### Looking through crystals of space group P-6m2 for a given elastic constant C44

Here 14 crystals of space group P-6m2 are checked one at a time for an elastic constant C44 of 86.68 GPa, to within 3.00 GPa, using SevenNet-0 in SevenNet 0.13.0. From earlier calculations, we already know the formation energy of every candidate. The table lists them.

```
candidate	formation energy (eV/atom)
NaAuHg	-0.256
AlCu4Si	-0.092
Gd2GaAu2Sb	-0.840
Sc4AgPb	-0.306
ZrMo3N4	-0.605
Zn2PBr	-0.213
Gd2GaAu2P	-0.904
YFeNi3Pt	-0.381
YCo4Ni	-0.168
Gd2GaAu2As	-0.920
Ru4SiGe	-0.211
NaLiHg	-0.188
TiNb3N4	-1.135
TaNbCN	-0.578
```

For crystals of space group P-6m2, the formation energy and the elastic constant C44 have mostly moved in opposite directions in earlier results. So we pick candidates with that in mind.

1. The first candidate is YCo4Ni. Its elastic constant C44 comes out at 55.25 GPa.
2. The result is too low. We move to TaNbCN, whose formation energy is lower at -0.578 eV/atom, and get 88.45 GPa.

That matches 86.68 GPa within the tolerance, so this is our crystal.